Using r2SCAN+D3(BJ) in VASP 6.6.1, we will search for the strain along [010] under uniaxial stress at which the mean nearest-neighbour distance of W4Te3Se5 (Cm) comes to 2.572 Å, allowing a deviation of 0.001 Å. You cannot pick any value you like here. Runs are possible at 0, +1.2, +2.4 and +3.6 %, and at no other settings.

As a first run, we take 0 %. This gives 2.577 Å. With the first run at the end of the range and its value too high, the settings on one side are all that is left. The run with +1.2 % gives 2.575 Å. We are moving the right way but have not arrived. A run further on, at +2.4 %, gives 2.572 Å. Since this lies within the tolerance, no further runs are needed.